## Dependence of the mean nearest-neighbour distance of SnO2 (rutile) on share of Sn replaced by Si

Calculations with LDA in Quantum ESPRESSO are used to determine the share of Sn replaced by Si at which SnO2 (rutile) has a mean nearest-neighbour distance of 1.887 Å, within 0.010 Å. Because the runs were restricted to 0, 25, 50, 75 and 100 %, intermediate settings are not considered here.

For the first run, at 0 %, the value obtained is 2.045 Å.

Because the opening run at the extreme end of the range already produced a value above the target, the search could move in one direction only. At 25 % the result was 1.888 Å. This lies within the tolerance, and the search ends.